# Screening elemental crystals by transverse speed of sound

Target: a transverse speed of sound of 12.1 km/s, within 0.4 km/s. Candidates: 9 elemental crystals. Method: WC in Quantum ESPRESSO 7.5, one candidate per run.

Earlier calculations give the mean nearest-neighbour distance of each candidate:

| candidate | structure | mean nearest-neighbour distance (Å) |
|---|---|---|
| V | bcc | 2.564 |
| C | P6_3/mmc | 1.540 |
| La | fcc | 3.646 |
| Y | fcc | 3.519 |
| Ni | fcc | 2.453 |
| C | Ia-3 | 1.457 |
| Pd | fcc | 2.750 |
| Au | fcc | 2.893 |
| W | bcc | 2.739 |

In earlier results for elemental crystals, those with a larger mean nearest-neighbour distance mostly have a lower transverse speed of sound. The choice of candidate follows this trend. The first candidate is La, with a transverse speed of sound of 1.6 km/s. A smaller mean nearest-neighbour distance should raise the result, so C (Ia-3) (1.457 Å) follows and gives 12.1 km/s. With this result, the crystal sought is found after two runs.